Which of 10 crystals with the cubic perovskite structure that contain oxygen has a band gap of 1.95 eV, within 0.10 eV? To find out, the band gap is calculated with AM05 in Quantum ESPRESSO for one candidate at a time.

The table below lists the volume per atom of each candidate, as known from earlier calculations.

```
candidate  volume per atom (Å³)
BaTiO3                   12.667
CaTiO3                   11.416
BaZrO3                   14.771
CaSnO3                   13.087
BaPbO3                   15.640
BaMoO3                   12.904
PbTiO3                   12.114
BaTaO3                   13.500
CaSiO3                    9.179
SrTiO3                   11.868
```

Among crystals with the cubic perovskite structure that contain oxygen, a larger volume per atom mostly goes with a smaller band gap, as earlier results show. This tells us which candidates to try first. For BaPbO3, the first candidate, the calculation yields 0.00 eV. To raise the value, the next candidate is BaMoO3, with a smaller volume per atom, namely 12.904 Å³. Its result is 0.00 eV. Since the value is too low, we choose CaSiO3, which has a smaller volume per atom of 9.179 Å³. The calculation yields 3.79 eV. A straight line through the last two results puts the target at a volume per atom of about 10.987 Å³. Of the candidates left, CaTiO3 comes nearest, at 11.416 Å³, and it gives 1.89 eV. With this value inside the tolerance, the search is complete after four runs, and this crystal is the one sought.